Search among crystals that contain antimony for a given density

Goal: a density of 4.1 g/cm³, within 0.2 g/cm³, among 8 crystals that contain antimony. One candidate per run, calculated with PBE in CP2K 2026.2.

Known mean atomic mass for all candidates:

| candidate | mean atomic mass (u) |
|---|---|
| OsSb2 (Pnnm) | 145 |
| AlGaInSb3 (P3m1) | 96 |
| Sb2AsP (R3m) | 87 |
| Al3SbAs2 (C222) | 59 |
| AlIn3Sb3N (Pmm2) | 94 |
| NiAgSb2 (P-3m1) | 103 |
| B2SbP (P3m1) | 44 |
| AlGaIn2Sb4 (Pmm2) | 102 |

The choice is guided by earlier results for crystals that contain antimony: a higher mean atomic mass there mostly comes with a higher density. First, AlIn3Sb3N is calculated. Its density is 5.4 g/cm³. The result lies above the target, so the search moves to a lower mean atomic mass. Sb2AsP, at 87 u, gives 4.9 g/cm³. To lower the result, Al3SbAs2 is tried, with a lower mean atomic mass of 59 u. It gives 3.8 g/cm³. The search ended without a match. Based on the results so far and the search rule, the wanted crystal should have a mean atomic mass between 59 u and 87 u, but no untried candidate falls in that range. The closest result was that of Al3SbAs2, at 3.8 g/cm³.